**A crystal with a chosen maximum zone-centre phonon frequency without LO shift from among crystals of three elements**

The task is to find one of 13 crystals of three elements whose maximum zone-centre phonon frequency without LO shift is 661.14 cm⁻¹, within 30.00 cm⁻¹. The maximum zone-centre phonon frequency without LO shift is obtained from calculations with HSE06 in the unnamed plane-wave code, made for a single candidate at a time.

Earlier calculations provide the volume per atom for every candidate, as collected below.

```
candidate,volume per atom (Å³)
La3YO (Pm-3m),28.06
ZrTaN2 (Pmma),11.11
NiPd2Sn (P4/mmm),14.89
Pd4SiGe (P4/mmm),15.82
AlCuO2 (P6_3/mmc),9.96
Bi2SeO2 (I4/mmm),18.39
TiPd3Si8 (Pm-3m),16.33
AlIn3N4 (P-43m),14.02
Co2Sn3Pb (Fmm2),18.31
Al2In3P5 (R3m),23.54
KInSe2 (R-3m),27.39
NiPt2Sn (P4/mmm),15.04
AlWO4 (Cmmm),9.84
```

Earlier results for crystals of three elements show that those with a larger volume per atom mostly have a lower maximum zone-centre phonon frequency without LO shift. This guides the choice among the candidates. For the first candidate, Bi2SeO2, the maximum zone-centre phonon frequency without LO shift is found to be 438.37 cm⁻¹. Being too low, this points towards a smaller volume per atom. The candidate AlIn3N4, with a volume per atom of 14.02 Å³, gives 653.17 cm⁻¹. That agrees with 661.14 cm⁻¹ within the tolerance, so this crystal is the one we were looking for.